### Finding the biaxial strain in the (0001) plane at which Ta2WMo2C5 (P3m1) reaches a given density

The task is to determine at which biaxial strain in the (0001) plane the density of Ta2WMo2C5 (P3m1) comes to 12.085 g/cm³ within 0.030 g/cm³. Each run is a PET-OMAD-S calculation in UPET. In this exercise the calculations can be carried out only at the settings 0, +1, +2 and +3 %, so the answer must be chosen from among these values.

We begin at +3 % and obtain 11.909 g/cm³. So far the value is too low. Since stretching a crystal usually lowers its density, the next setting should lie on the side that corrects this, and we therefore try +2 %, which gives 12.088 g/cm³. The result lies within the tolerance, and the search for 12.085 g/cm³ is complete after two runs. By interpolation between the runs, the exact target of 12.085 g/cm³ corresponds to about +2.02 %.